Adjustment of biaxial strain in the (0001) plane to obtain a given in-plane stress in Si (R-3)

At which biaxial strain in the (0001) plane does the in-plane stress of Si (R-3) come to 1.9 GPa, within a tolerance of 0.4 GPa? This is established through calculations with PET-MAD-S 1.6 using UPET. The set of permitted settings comprises -2, -1, +1 and +2 % and nothing beyond these.

A first calculation is carried out at -1 % and returns -2.1 GPa. The result so far is too low. The relation that more stretching needs more tensile stress determines the side on which the search continues, and the calculation at +2 % yields 3.7 GPa.

A straight line through the last two runs reaches the target at about +1.1 %. The nearest available setting is +1 %, which gives 1.9 GPa. This value lies within the tolerance, and the search concludes.

The following table summarizes all runs in the order in which they were performed.

```
strain (%)  in-plane stress (GPa)
-1                           -2.1
2                             3.7
1                             1.9
```